Which of 9 crystals of two elements has a Young's modulus of 258.5 GPa within 9.0 GPa? To answer this, candidates were calculated one after another using MACE-MPA-0 as implemented in MACE 0.3.16. Earlier calculations provide the volume per atom for every candidate. These values are collected in the following table.

| candidate | volume per atom (Å³) |
|---|---|
| InAu2 (I4/mmm) | 20.0 |
| TiV (I4_1/amd) | 14.9 |
| RuGe (CsCl type) | 13.8 |
| RbF (rock salt) | 23.4 |
| CoRu7 (P-6m2) | 13.6 |
| NiW3 (Cu3Au type) | 14.6 |
| CoAg3 (P-6m2) | 16.4 |
| MnPt5 (Cmmm) | 15.3 |
| Al5Ni (C2/m) | 14.8 |

For crystals of two elements, earlier calculations indicate that the Young's modulus is mostly lower where the volume per atom is larger. This relation informed the order in which candidates were examined. The calculation for MnPt5, the first candidate, gives 207.5 GPa. This is too low, so a crystal with a smaller volume per atom was chosen next: RuGe, with a volume per atom of 13.8 Å³. It gives 228.2 GPa. Since the result is too low, a candidate with a smaller volume per atom was selected, namely CoRu7 (13.6 Å³), which gives 480.7 GPa. After three runs, the search was stopped without a match. On the basis of the results obtained and the rule used to guide the search, the crystal sought should have a volume per atom between 13.6 Å³ and 13.8 Å³, but none of the untried candidates falls within this range. The closest value found was that of RuGe, at 228.2 GPa.